Question: which of 9 crystals of space group P6_3mc has a band gap of 1.29 eV, within 0.08 eV? The band gap is calculated with r2SCAN+D3(BJ)-ATM in the unnamed code, one candidate at a time.

From earlier calculations, the formation energy is known for every candidate. It is listed below.

```
candidate  formation energy (eV/atom)
CaInAsO                         -1.65
NbSi2Bi                          0.69
MoPBr                           -0.34
NbBiC2                           0.66
LaAuSn                          -0.97
WSe2                            -0.62
LaAuGe                          -0.98
CaGaAsO                         -1.82
CaAlAsO                         -2.09
```

The choice rests on earlier results for crystals of space group P6_3mc. In these, the band gap mostly falls as the formation energy rises.

1. The search begins with LaAuGe, whose band gap is 0.00 eV.
2. Too low. Next comes a crystal with a lower formation energy, CaGaAsO (-1.82 eV/atom). Result: 2.10 eV.
3. The last two results define a straight line. It meets the target near a formation energy of -1.50 eV/atom. Closest left: CaInAsO, at -1.65 eV/atom, giving 1.34 eV.

That is close enough to 1.29 eV. This crystal is the answer.